Screening crystals of space group P-43m that contain oxygen by density

Which of these 10 crystals of space group P-43m that contain oxygen has a density of 6.96 g/cm³, within 0.10 g/cm³? We find out by running PBE in the unnamed code on one candidate at a time.

For each candidate, the mean atomic mass is already known. Here it is:

| candidate | mean atomic mass (u) |
|---|---|
| TaSiO4 | 45.51 |
| Cr3BiO4 | 53.62 |
| Cd4O3 | 71.09 |
| Hf3TiO8 | 59.28 |
| CdCu3O4 | 45.88 |
| BiO5 | 48.16 |
| Mg4BrO3 | 28.14 |
| Sr4O3 | 56.93 |
| Zr3SiO8 | 35.81 |
| Te4O | 105.28 |

We lean on a trend from earlier results. In crystals of space group P-43m that contain oxygen, the ones with a higher mean atomic mass mostly show a higher density, and that tells us where to look.

We try CdCu3O4 first and find 4.68 g/cm³. The result is below the target, so we go for a higher mean atomic mass. With Cd4O3, at 71.09 u, we get 6.92 g/cm³. That matches what we want, so this crystal is our answer.